The task was to find the biaxial strain in the (110) plane that brought the in-plane stress of Zn2HgSn3P6 (P-4m2) to 1.59 GPa, within 0.20 GPa. Each run was a PBE calculation done in VASP 6.6.1. We could only run calculations at -2, -1, +1 and +2 %, so we limited the search to these settings.

We began with a run at -2 %, which gave -1.96 GPa. At this point the value was too low. We knew that more stretching needs more tensile stress, so we chose -1 % as the next setting, on the side that this pointed to. It gave -0.93 GPa. A straight line through the last two runs reached the target at about +1.4 %. The nearest setting available was +1 %, which gave 0.87 GPa. The last two runs defined a straight line, which met the target at about +1.8 %. We chose +2 % as the nearest setting, and it gave 1.71 GPa. This was within the tolerance, so the search stopped here.